## A screen of crystals of four elements for a given band gap

We look for a band gap of 2.3 eV, within 0.1 eV, among 13 crystals of four elements. Each candidate is calculated separately. The method is r2SCAN, the program VASP 6.6.1. The structures used here come from an earlier relaxation with PBEsol.

The mean atomic mass is already known for every candidate. The table lists it.

| candidate | mean atomic mass (u) |
|---|---|
| In3Au3Sb2N2 (P4mm) | 121 |
| ZrHfVO6 (P3m1) | 46 |
| ZrTi2Pb3O9 (Pm) | 64 |
| CsRbPb2Cl6 (P4/mmm) | 85 |
| AlSb3AsN3 (P3m1) | 64 |
| Zr2TiSiO8 (C2/m) | 32 |
| Ta3Nb4WC4 (P3m1) | 96 |
| LaYSc2O6 (P4/mmm) | 41 |
| Mn3In2Ru3C2 (P-4m2) | 72 |
| CaHfAg2Sn4 (P4/mmm) | 114 |
| ScGa2InN4 (R3m) | 44 |
| Ba2AgIO6 (Fm-3m) | 61 |
| Ge4SnTe4S (R3m) | 95 |

We choose the next candidate with a rule from earlier results. For crystals of four elements, the band gap is mostly smaller when the mean atomic mass is higher.

1. We start with In3Au3Sb2N2. The result is 0.0 eV.
2. This is too low. So we pick a crystal with a lower mean atomic mass: ZrTi2Pb3O9, with 64 u. It gives 2.4 eV.

With this crystal the search is complete.